The aim here is to find the pressure at which AlRu (CsCl type) has a lattice parameter a of 2.952 Å, give or take 0.002 Å, using calculations with PBEsol in VASP. Only certain settings are open to the calculations here, namely 0, 3, 6 and 12 GPa.

A first calculation at 12 GPa comes out at 2.928 Å. So far the value is too low. Since pressure usually shortens the lattice parameters, the next setting to try is 3 GPa, which gives 2.963 Å.

The linear estimate from the two latest runs is about 5.8 GPa. Running at 6 GPa, the nearest possible setting, gives 2.951 Å. This falls within the tolerance of the target, and the search ends after three runs.